Among 9 crystals of space group P3m1, we look for one with a maximum zone-centre phonon frequency without LO shift of 375 cm⁻¹, within 10 cm⁻¹, calculating the maximum zone-centre phonon frequency without LO shift with PET-OMat-S in UPET for one candidate at a time.

Each candidate's bulk modulus is already available from earlier calculations, and we list these values here.

```
candidate     bulk modulus (GPa)
TiTa4NbC6                  298.4
Al2Ga3In3As8                55.4
Si2Ge3Sn3                   48.9
TaNbCrN3                   266.8
Ga3AsPN                     80.2
Al3CoCu                    119.6
CdHgS2                      51.3
GaBP2                      102.0
NbMoN                      223.9
```

For crystals of space group P3m1, earlier results indicate that the maximum zone-centre phonon frequency without LO shift is mostly higher where the bulk modulus is higher. We rely on this when choosing candidates. The first candidate is TaNbCrN3, with a maximum zone-centre phonon frequency without LO shift of 541 cm⁻¹. The result exceeds the target, which points to a lower bulk modulus. We therefore take Al3CoCu (119.6 GPa) and obtain 369 cm⁻¹. This is close enough to 375 cm⁻¹ to satisfy the tolerance, and we take this crystal as the result.